The task is to find, among 11 crystals that contain palladium, a crystal whose maximum zone-centre phonon frequency without LO shift is 545 cm⁻¹ to within 10 cm⁻¹. I run PET-OMat-S calculations in UPET for one candidate after another.

The table shows the mean nearest-neighbour distance of the candidates, taken from earlier calculations.

| candidate | structure | mean nearest-neighbour distance (Å) |
|---|---|---|
| Li2PdH4 | I4/mmm | 1.809 |
| MnCo2Ni4Pd | Pmm2 | 2.507 |
| MnPd | P4/mmm | 2.709 |
| MnPdO2 | R-3m | 2.016 |
| CoPdSi2 | Pmc2_1 | 2.327 |
| Mn2Ni3Pd3 | P4mm | 2.569 |
| Fe6CoPd | Amm2 | 2.480 |
| LuPd2 | I4/mmm | 2.886 |
| Ti2V2PdSi3 | Pmmm | 2.579 |
| Na2PdGeO4 | P-3m1 | 2.122 |
| Nb4Pd3P8 | P-4m2 | 2.514 |

Earlier results on crystals that contain palladium link a larger mean nearest-neighbour distance to a lower maximum zone-centre phonon frequency without LO shift in most cases, and I rely on that when picking candidates.

I start with CoPdSi2, whose maximum zone-centre phonon frequency without LO shift comes out as 405 cm⁻¹. Too low, so the next candidate should have a smaller mean nearest-neighbour distance. I pick MnPdO2, with 2.016 Å, which gives 539 cm⁻¹. This candidate is the one I wanted, found after two runs.